## Finding a target transverse speed of sound among crystals that contain cadmium

Starting from 10 crystals that contain cadmium, candidates were calculated one by one with SevenNet-0+D3(BJ) in SevenNet to find one with a transverse speed of sound of 1.1 km/s, within 0.1 km/s.

Each candidate's mean atomic mass was known beforehand, as listed here.

```
candidate          mean atomic mass (u)
Cd4TeSeS2 (P3m1)                  90.04
MgCdHgO3 (Cm)                     64.22
Mg2Zn3Cd2S7 (R3m)                 49.57
CdS (wurtzite)                    72.23
Zn3CdO4 (Cm)                      46.57
MgCdS2 (R3m)                      50.21
Sc2CdO4 (spinel)                  38.05
MnZnCd2Te4 (Cm)                  106.94
ZnCd2HgTe4 (Cm)                  125.15
MgCdHg2Te4 (Pm)                  131.04
```

Among crystals that contain cadmium, a higher mean atomic mass mostly went with a lower transverse speed of sound in earlier results, and the search made use of this. The search started from MgCdS2, which gave 2.2 km/s. Being too high, this pointed to a crystal with a higher mean atomic mass. The choice was MnZnCd2Te4, with 106.94 u, and it gave 1.3 km/s. A linear estimate from the last two results placed the target near a mean atomic mass of 119.55 u. The closest remaining candidate was ZnCd2HgTe4, at 125.15 u, which gave 1.2 km/s. This crystal satisfied the target within the tolerance, and no further candidates were checked.